We determine the biaxial strain in the (100) plane at which the density of HfPtS4 (P2/m) reaches 7.00 g/cm³ to within 0.02 g/cm³, using PBE+D3(BJ) calculations performed with GPAW. Calculations could be carried out only at -2, -1, 0, +1 and +2 %.

At -2 %, the first result is 7.18 g/cm³.

The current value is too high. As stretching a crystal usually lowers its density, the appropriate next setting is -1 %, for which the calculation returned 7.09 g/cm³.

A straight line through the last two runs reaches the target at approximately 0.0 %. The nearest available setting, 0 %, gives 7.01 g/cm³.

The value thus meets the target of 7.00 g/cm³ within the stated tolerance, and the search ends here after three runs.